### Setting strain along [0001] under uniaxial stress to obtain a target uniaxial stress for BeO (wurtzite)

Runs with PBEsol in Quantum ESPRESSO were made to find the strain along [0001] under uniaxial stress at which BeO (wurtzite) had a uniaxial stress of 3.3 GPa, within 0.7 GPa. The workflow allowed runs at -1.6, -0.8, +0.8 and +1.6 % and at no other settings.

At -0.8 %, the first run gave -3.6 GPa. Because more stretching needs more tensile stress, a result that was too low indicated which side to search next. The workflow ran +1.6 % and obtained 7.0 GPa. A linear estimate from the last two runs put the target at about +0.76 %, so the next run was made at the nearest available setting, +0.8 %. It gave 3.5 GPa. This met the tolerance, and no further runs were needed. In total, three runs were made.